# The pressure at which Li3P (P6_3/mmc) reaches the wanted volume per atom

The question was at which pressure the volume per atom of Li3P (P6_3/mmc) reaches 12.97 Å³, to within 0.10 Å³. I've tried to answer it with PBEsol calculations in GPAW. The set-up only allows runs at 0, 3, 6, 9 and 12 GPa, so I can't check any intermediate values.

To begin with I did a run at 12 GPa and got 11.97 Å³. So far the value had come out too low. As pressure lowers the volume per atom, the sensible next step was 9 GPa, and that run gave 12.44 Å³.

Fitting a straight line to the last two runs points to about 5.6 GPa. The run at 6 GPa, as close to that as the settings allow, gave 13.01 Å³. That falls within the tolerance, so no further runs were needed.